Which of 14 crystals that contain silicon has a density of 5.7 g/cm³, within 0.2 g/cm³? To find out, we run PBE calculations in the unnamed code, one candidate per run.

Each candidate comes with a known mean atomic mass:

| candidate | structure | mean atomic mass (u) |
|---|---|---|
| ZnSiBi2 | R3m | 127.86 |
| Co3PtSiGe3 | Pm | 77.23 |
| Si5PbN8 | Pm | 32.83 |
| ScCdSi | P-6m2 | 61.82 |
| ZnHgSiTe4 | I-4 | 114.92 |
| Si7Sn | Pmm2 | 39.41 |
| Si8GeC7 | Pm | 23.84 |
| MnAlCoSi | F-43m | 42.23 |
| InPt5Si | P4/mmm | 159.76 |
| HfTi2Ta2Si5 | R3m | 77.65 |
| ZrTi3Si4 | Cmc2_1 | 43.40 |
| Zr4Pd3PtSiGe3 | Pm | 93.77 |
| Si3SnPbC3 | Pm | 55.77 |
| SiGe2Sn3N8 | Cm | 45.82 |

We can lean on earlier results here. For crystals that contain silicon, a higher mean atomic mass mostly comes with a higher density.

Starting with HfTi2Ta2Si5, we get a density of 7.5 g/cm³. That is too high, so a crystal with a lower mean atomic mass comes next: Si3SnPbC3, with a mean atomic mass of 55.77 u. It gives 5.7 g/cm³. That matches 5.7 g/cm³, so the search ends here after two runs.